Matching a wanted density of states near the Fermi level among crystals of space group I4/mmm

My aim was a crystal with a density of states near the Fermi level of 0.55 states/eV per atom, within 0.03 states/eV per atom, chosen from 11 crystals of space group I4/mmm. I calculated each candidate's density of states near the Fermi level in turn with LDA in CP2K. I used crystal structures that had already been relaxed with PBEsol.

For every candidate, the mean atomic mass is already known:

```
candidate  mean atomic mass (u)
ZrFe2Sn2                  88.07
Ti2InCu                   68.52
ZrFe2Si2                  51.82
CaCo2P2                   43.98
ZrFe2Ge2                  69.63
FeNi3                     57.98
TlNi2S2                   77.18
YSc2N3                    36.81
LaNi2P2                   63.65
MgFe2O3                   30.67
ZrTi2N3                   38.16
```

Among crystals of space group I4/mmm, earlier results suggest that a higher mean atomic mass mostly goes with a higher density of states near the Fermi level. That gave me a way to choose.

First up is FeNi3, with a density of states near the Fermi level of 0.98 states/eV per atom.

Since the value is too high, I chose YSc2N3, with a mean atomic mass of 36.81 u, which is lower. The result is 0.03 states/eV per atom.

A straight line through the last two results puts the target at a mean atomic mass of about 48.40 u. Of the remaining candidates, ZrFe2Si2 comes nearest (51.82 u), and it gives 0.81 states/eV per atom.

The linear estimate from the last two results is a mean atomic mass of about 46.82 u. CaCo2P2, with 43.98 u, is nearest among those left and gives 0.57 states/eV per atom.

This is the crystal I was looking for, and the search ends after four runs.